Target: a mean nearest-neighbour distance of 2.8058 Å for AuSn (NiAs type), within 0.0020 Å. The setting varied is pressure, and each run is carried out with PBEsol in VASP. No intermediate settings are available, as runs are limited to 0, 1, 2 and 4 GPa.

The first run, at 0 GPa, gives 2.8150 Å.

At this point the result is too high. It is known that pressure usually brings the atoms closer together, so the search moves to 1 GPa, obtaining 2.8061 Å. With this value inside the tolerance, the workflow finishes.